The share of Ti replaced by Hf at which Ba2SrTi3O9 (Cmmm) reaches a given formation energy

At what share of Ti replaced by Hf does the formation energy of Ba2SrTi3O9 (Cmmm) come to -3.547 eV/atom, within 0.010 eV/atom? This is answered by calculations with r2SCAN, carried out in VASP. Within this data set, results can only be looked up at 0, 33.3, 66.7 and 100 %.

The first setting tried is 0 %, and the result is -3.463 eV/atom.

The first run used a setting at one end of the available range, and its value came out too high. Only settings on one side of it remain, so the next run uses 33.3 %. It gives -3.547 eV/atom. Since this falls within the tolerance, the search is complete.